Tuning the Debye temperature of NaI (rock salt) by share of Na replaced by Cs

Goal: a Debye temperature of 101 K for NaI (rock salt), within 4 K, by choice of share of Na replaced by Cs. The runs are done with PET-OMAD-S in UPET. The calculations can be set up for the following settings and no others: 0, 25, 75 and 100 %.

The first run, at 0 %, gives 157 K. The first result, taken at an end of the range, was too high. This leaves only one direction open. Running with 75 % gives 99 K. With 99 K at 75 %, the target of 101 K is met after two runs.